## A survey of crystals of space group Cm for a prescribed formation energy

Among 9 crystals of space group Cm, a crystal is sought with a formation energy of -0.51 eV/atom, within a tolerance of 0.05 eV/atom. The formation energy of each candidate is calculated in turn with PBEsol, using Quantum ESPRESSO 7.5.

For each candidate, the mean atomic mass is already available and is listed below.

```
candidate  mean atomic mass (u)
La3YO6                    60.16
AlIn3Sb4                 107.31
Al3Ga2P5                  37.53
Ga4SbAs3                  78.18
Al4SbAsP2                 45.82
Sc4In3N7                  44.45
Al3In2BN6                 33.79
Au4AsP5                  101.77
ZnSnO3                    46.42
```

Previous results for crystals of space group Cm indicate that the formation energy is mostly higher where the mean atomic mass is higher. This relation informs the selection. For Al3In2BN6, the first candidate, the calculation yields -0.77 eV/atom. Since the value falls short of the target, the next candidate should have a higher mean atomic mass. The choice falls on Al3Ga2P5 (37.53 u), which gives -0.51 eV/atom. This crystal is therefore the one sought, and the search ends.